Density of AlIn2SbAs2 (P3m1) as a function of biaxial strain in the (0001) plane

For AlIn2SbAs2 (P3m1), which biaxial strain in the (0001) plane gives a density of 5.16 g/cm³ within 0.01 g/cm³? Calculations with r2SCAN in VASP decide. The admissible settings are -2.4, -1.6, -0.8 and 0 %, and no others.

The first run is at 0 % and gives 5.10 g/cm³. Result so far: too low. Known relation: stretching a crystal usually lowers its density. Next setting accordingly: −1.6 %. Value: 5.22 g/cm³.

By a straight line through the last two points, the target lies at about −0.80 %. Next run at −0.8 %, the nearest possible setting, gives 5.16 g/cm³. This is close enough to the target, and the search ends here after three runs.